We search 12 crystals of space group Imm2 for a band gap of 0.44 eV, within 0.07 eV, running r2SCAN in GPAW for one candidate at a time. All structures used here come from a prior relaxation with PBE.

The mean atomic mass of each candidate is already known and listed below:

```
candidate	mean atomic mass (u)
Ga5AsP4	54.7
LiNO2	13.2
Ga3As2P	65.0
SiGe5	65.2
Ca6SiGeO2	37.3
Li4NbBi2SbO12	42.6
Al2GaAsP2	43.4
Sc2GeTe3Se	89.2
Sc2GeSe2S2	54.9
Al4GaAs5	55.2
Ga2SbAsP2	66.3
TaNbWC3	82.3
```

Among crystals of space group Imm2, a higher mean atomic mass has mostly gone with a smaller band gap in earlier results, and this guides which candidate we try.

The first candidate is LiNO2, with a band gap of 2.55 eV. That result is too high, so a crystal with a higher mean atomic mass comes next: Ga2SbAsP2, whose mean atomic mass is 66.3 u. It gives 0.00 eV. The linear estimate from the last two results points to a mean atomic mass near 57.1 u. The nearest remaining crystal is Al4GaAs5 (55.2 u), which gives 1.85 eV. A linear estimate based on the last two results gives a mean atomic mass of about 63.7 u. The closest remaining candidate, Ga3As2P with 65.0 u, gives 1.11 eV. The last value is too high. A higher mean atomic mass points to SiGe5, at 65.2 u, which gives 0.51 eV. This is the crystal we were looking for, so the search ends here.